### Screening of crystals of two elements by basal-plane product of resistivity and mean free path

A basal-plane product of resistivity and mean free path of 7.3 ×10⁻¹⁶ Ω m², within 0.4 ×10⁻¹⁶ Ω m², was sought among 12 crystals of two elements by calculating one candidate at a time with PBEsol in VASP 6.6.1.

Values of the volume per atom, obtained in earlier calculations, are available for all candidates and are listed below.

```
candidate  structure  volume per atom (Å³)
IrRu            R-3m                 13.71
NiPd            R-3m                 12.71
TaSb2         I4/mcm                 21.57
NiSe       NiAs type                 14.74
RhBi       NiAs type                 20.64
PdPt2         I4/mmm                 14.82
AgPt5         P4/mmm                 15.24
CoOs           P-3m1                 12.39
AgW2          I4/mmm                 15.91
AuRh          P4/nmm                 15.27
YZn5          P6/mmm                 16.25
CoCu2         I4/mmm                 11.04
```

In the search, use was made of the tendency, seen in earlier results for crystals of two elements, of a larger volume per atom to go mostly with a larger basal-plane product of resistivity and mean free path.

The search was begun with YZn5, for which 15.2 ×10⁻¹⁶ Ω m² was obtained.

This result is too high, so a candidate with a smaller volume per atom was taken next: CoOs, with a volume per atom of 12.39 Å³. It gave 7.3 ×10⁻¹⁶ Ω m².

Since the result corresponds to the target of 7.3 ×10⁻¹⁶ Ω m², this crystal was taken as the one sought.